Which of 12 crystals of space group P4_2/mnm has a density of 5.5 g/cm³, within 0.2 g/cm³? The search answers this by calculating one candidate at a time with LDA in VASP.

The candidates and their known mean atomic mass are listed below.

| candidate | mean atomic mass (u) |
|---|---|
| In3Au | 135.4 |
| MgO | 20.2 |
| MoO2 | 42.6 |
| TiO2 | 26.6 |
| SnO2 | 50.2 |
| SiO2 | 20.0 |
| ZnO | 40.7 |
| MgS | 28.2 |
| In3Co | 100.8 |
| NbO2 | 41.6 |
| BeO | 12.5 |
| In3Rh | 111.8 |

For crystals of space group P4_2/mnm, earlier results link mean atomic mass and density. A higher value of one mostly comes with a higher value of the other. The choice of candidates follows this.

A first calculation for MgO yields a density of 2.8 g/cm³. The target is higher than this. A higher mean atomic mass is needed. SnO2, with 50.2 u, yields 7.0 g/cm³. A linear estimate gives about 39.5 u for the mean atomic mass. Among the remaining crystals, ZnO at 40.7 u is nearest. It gives 5.6 g/cm³. The target of 5.5 g/cm³ is reached within the tolerance. This crystal is the answer, found after three runs.